## Which of the cerium-doped crystals has the wanted change in volume per atom

Goal: a change in volume per atom of 6.97 %, within 0.30 %. Candidates: 8 cerium-doped crystals. Method: PBE in VASP 6.6.1, one candidate per run.

Earlier calculations provide the distance to the site's neighbours. The table shows it for each candidate.

```
candidate,crystal structure,defect,mean distance to neighbours (Å)
LaB4C2,Amm2,"Ce-doped, cell of 28 atoms",2.9822
LaC2,I4/mmm,"Ce-doped, cell of 24 atoms",2.7661
Si2GeN4,Pm,"Ce-doped, cell of 28 atoms",2.1249
Cs2LiLuCl6,Fm-3m,"Ce-doped, cell of 40 atoms",2.7505
AlGaO3,R32,"Ce-doped, cell of 40 atoms",2.3306
LaAgO2,R-3m,"Ce-doped, cell of 28 atoms",2.3876
Si3Ge3N8,P-6,"Ce-doped, cell of 28 atoms",2.1446
La2O3,P-3m1,"Ce-doped, cell of 30 atoms",2.5127
```

The rule for cerium-doped crystals is simple. A larger distance to the site's neighbours mostly comes with a smaller change in volume per atom. So distance to the site's neighbours guides the search.

We begin with Ce-doped LaB4C2 and get -0.65 %. That is too low. So a crystal with a smaller distance to the site's neighbours is next: Ce-doped AlGaO3, with 2.3306 Å. It gives 4.81 %. This is too low, so we need a smaller distance to the site's neighbours. Ce-doped Si3Ge3N8 has 2.1446 Å. Its result is 6.64 %. The result is below the target. We pick a crystal with a smaller distance to the site's neighbours. This is Ce-doped Si2GeN4, at 2.1249 Å. It gives 6.78 %. This is the crystal we were looking for.